The in-plane stress of SrCaTiMnO6 (Pmmm) as the biaxial strain in the (001) plane is varied

We want to know the biaxial strain in the (001) plane for which the in-plane stress of SrCaTiMnO6 (Pmmm) comes to 2.619 GPa within 0.500 GPa. Calculations with PET-OMat-S, carried out in UPET, will tell us. The set of possible settings is fixed: runs can be made at -1.5, -0.75, +0.75 and +1.5 %, but not at any other value.

A first run at -1.5 % gives a value of -5.285 GPa. Our current result is too low, and we know that more stretching needs more tensile stress. This tells us which side of the range to search, and the next run, with +0.75 %, gives 2.341 GPa. The result is within the accepted tolerance, so we can stop.